# Which of the films with (001) faces comes closest to a target electron affinity

Here the task is to pick, out of 15 films with (001) faces, one whose electron affinity is 0.969 eV, within 0.200 eV. Each candidate is run separately with LAK in VASP 6.6.1. For the structures themselves, a prior relaxation with PBEsol was used. From earlier calculations, the band gap of each candidate is already known:

| candidate | crystal structure | film | band gap (eV) |
|---|---|---|---|
| LiI(001) | rock salt | 11.8 Å | 5.2 |
| Sr3Zn2S5(001) | – | 15 Å, Zn at the surface | 0.8 |
| Ti5Se2O8(001) | – | 12 Å, Se at the surface | 0.8 |
| Ge3Sn3Se4O8(001) | – | 8 Å, Se at the surface | 0.5 |
| ScInN2(001) | I4_1/amd | 4.5 Å | 0.4 |
| SnF2(001) | P4_12_12 | 10.2 Å | 3.1 |
| CdS(001) | rock salt | 8.1 Å | 0.7 |
| TiGe2O6(001) | C2 | 5.8 Å | 3.2 |
| BaO(001) | rock salt | 16.8 Å | 2.4 |
| Ge3Sn3S4O8(001) | – | 8 Å, S at the surface | 1.0 |
| RbHfAgTe3(001) | P2_1/m | 10.0 Å | 1.1 |
| SnS2(001) | Fd-3m | 10.4 Å | 1.4 |
| NaMgAs(001) | P4/nmm | 14.2 Å | 1.7 |
| CdSnO3(001) | C2/m | 21.1 Å | 1.4 |
| ScAlN2(001) | I4_1/amd | 4.2 Å | 1.4 |

The choice is guided by a trend seen in earlier results for films with (001) faces: a larger band gap mostly goes with a smaller electron affinity. A first run on SnF2(001) yields 2.474 eV. That is too high, so a crystal with a larger band gap comes next: LiI(001), whose band gap is 5.2 eV. It gives 1.128 eV. Close enough: this is the crystal that was wanted.